# Adjustment of the mean nearest-neighbour distance of PbTiO3 (cubic perovskite) by pressure

At which pressure does the mean nearest-neighbour distance of PbTiO3 (cubic perovskite) come to 2.0999 Å, to within 0.0030 Å? Calculations with PBEsol in VASP are used to answer this. Calculations are available only at the following settings: 0, 4, 8, 12 and 16 GPa.

The first run, at 0 GPa, gives 2.1194 Å. So far the result is too high. It is known that pressure usually brings the atoms closer together. The search therefore moves to 4 GPa, which yields 2.1054 Å. The last step moved the value in the right direction but not far enough, so the next run is made further on, at 12 GPa. It gives 2.0810 Å. Since the target falls between the values obtained at 4 GPa and 12 GPa, an intermediate setting, 8 GPa, is tried next. The result is 2.0928 Å. The search ends without a setting that satisfies the tolerance. The results for 4 GPa and 8 GPa, which are adjacent among the available settings, bracket the target of 2.0999 Å, yet both fall outside the tolerance. The nearest result is 2.1054 Å, at 4 GPa. A straight line between the two points meets the target at approximately 5.7 GPa.